Search over the strain along [0001] under uniaxial stress for a target minimum direct gap of GaN (wurtzite)

The aim was to find the strain along [0001] under uniaxial stress at which the minimum direct gap of GaN (wurtzite) reached 1.76 eV within 0.01 eV. This was determined from PBEsol calculations in VASP. The grid of settings comprised 0, +0.8, +1.6 and +2.4 % only.

Starting at 0 %, we obtained 1.90 eV. The starting run was made at the end of the available range, and its value was too high. Only settings on one side were left, and +0.8 % was tried next. It gave 1.83 eV.

According to a linear estimate based on the last two runs, the target lay at about +1.60 %. The next run was therefore made at +1.6 %, giving 1.76 eV. This agreed with the target of 1.76 eV within the tolerance, and no more runs were needed after three runs.